At which biaxial strain in the (001) plane does the strain normal to the plane of AlCoRuSn (P4mm) reach -1.6 %, within 0.3 %? Calculations with CHGNet 0.3.0 in the chgnet package are used to find out. Calculations are available only at -2, -1, +1 and +2 %.

Starting at -1 %, the calculation returns 1.5 %. The current result is too high, and a crystal that is stretched in a plane usually gets thinner across it. This points to +2 % as the next setting. The run there gives -2.8 %. By a linear estimate from the two most recent runs, the target lies at about +1.2 %. At +1 %, the nearest available setting, the result is -1.4 %. The target was -1.6 %. This result is within the tolerance, so no further run is needed.